Here we look for a thickness of a film with (111) faces that brings the mean nearest-neighbour distance of Al2Au (antifluorite) to 2.579 Å. The tolerance is 0.003 Å. The runs use PET-OMAD-S in UPET. Pick from 3.5, 6.9, 10.4 and 13.9 Å. Those are the only settings we can run.

We start at 3.5 Å. The result is 2.515 Å. The first run sat at one end of the settings, and the value was too low. There is nowhere to go but the other way. So the next run uses 10.4 Å, which gives 2.571 Å. The value moved toward the target, but not all the way. The next setting is 13.9 Å, further on. There we get 2.579 Å. Good, that is within the tolerance. No more runs are needed.

For reference, the table collects every run described so far. They appear in the order they were made.

```
thickness (Å)  mean nearest-neighbour distance (Å)
3.5                                          2.515
10.4                                         2.571
13.9                                         2.579
```